Calculations with CHGNet 0.3.0 in the chgnet package are made for one candidate at a time to find which of 12 crystals with the rock-salt structure has a longitudinal speed of sound of 2.20 km/s to within 0.20 km/s. The table below gives the mean atomic mass of every candidate, known in advance.

| candidate | mean atomic mass (u) |
|---|---|
| NaH | 12.0 |
| TiN | 30.9 |
| MgO | 20.2 |
| GeSe | 75.8 |
| LaAs | 106.9 |
| LaBi | 173.9 |
| PbSe | 143.1 |
| VN | 32.5 |
| MgSe | 51.6 |
| InN | 64.4 |
| SnSe | 98.8 |
| TaC | 96.5 |

In earlier results for crystals with the rock-salt structure, mean atomic masses and longitudinal speeds of sound mostly moved in opposite directions: a higher mean atomic mass, a lower longitudinal speed of sound. This trend guides the selection here.

The first candidate is LaAs. Its longitudinal speed of sound comes out as 3.80 km/s. The value exceeds the target. Next is PbSe, which has a higher mean atomic mass (143.1 u). Result: 2.25 km/s. That matches the target of 2.20 km/s, so this crystal is the one sought. The search is complete after two runs.